### Finding the strain along [1-100] under uniaxial stress that gives VSnS4 (P-3m1) a chosen uniaxial stress

This search looks for the strain along [1-100] under uniaxial stress that gives VSnS4 (P-3m1) a uniaxial stress of 2.103 GPa. The tolerance is 0.200 GPa. Each run uses PBE+D3(BJ) in VASP 6.6.1. Settings are fixed in advance. They are -2, -1, +1 and +2 %, and runs are possible at these only.

The first run is at -1 %. It gives -1.211 GPa.

The value so far is too low. It is known that more stretching needs more tensile stress. The next setting is therefore +1 %. It gives 1.149 GPa.

A linear estimate from the last two runs points to about +1.8 %. The closest setting that can be used is +2 %. The result there is 2.228 GPa.

This is within the tolerance. The search ends.